The Debye temperature of crystals that contain oxygen and a search for a target value

Using PBEsol in VASP, I calculate the Debye temperature of one candidate at a time until one of 14 crystals that contain oxygen reaches 325.9 K, within 10.0 K. The table below gives the mean atomic mass of each candidate, which is known in advance.

| candidate | structure | mean atomic mass (u) |
|---|---|---|
| ZnSiO3 | Imm2 | 28 |
| Sc2SiGeO7 | Cm | 28 |
| Bi2TeO2 | I4/mmm | 116 |
| PbO2 | Pa-3 | 80 |
| Na4WMoO8 | F-43m | 36 |
| ZrHfO4 | P2_1/m | 56 |
| MgZrTiO5 | Cmc2_1 | 30 |
| YAlGaInO6 | R3 | 40 |
| LaYAl2O6 | P4/mmm | 38 |
| La2TiPbO6 | R-3 | 63 |
| LaAlO3 | R-3c | 43 |
| LaMgNO | P4/mmm | 48 |
| Lu2O3 | P-4m2 | 80 |
| HfVSn2O8 | Immm | 50 |

I choose the next candidate using a trend from earlier results: in crystals that contain oxygen, a higher mean atomic mass mostly comes with a lower Debye temperature. The first candidate is Sc2SiGeO7. Its Debye temperature comes out as 574.0 K. Too high, so the next candidate should have a higher mean atomic mass. I pick La2TiPbO6, with 63 u, which gives 330.8 K. This is the crystal I was looking for, so the search ends here.